I looked for the share of F replaced by H at which MgF2 (rutile) has a shear modulus of 36.0 GPa, within 0.8 GPa. The runs used PBEsol in VASP. The calculations can only be done at 0, 37.5, 62.5, 75 and 100 %, so those are the values to pick from.

I began with a run at 62.5 %. It came out at 38.1 GPa. The value was too high. With one point I didn't know the direction, so I tried 100 %. That gave 32.8 GPa. A linear estimate from the last two runs puts the target near 77 %. I used 75 %, the closest setting available. The result was 36.2 GPa. This lies within the tolerance of the target. The search took three runs.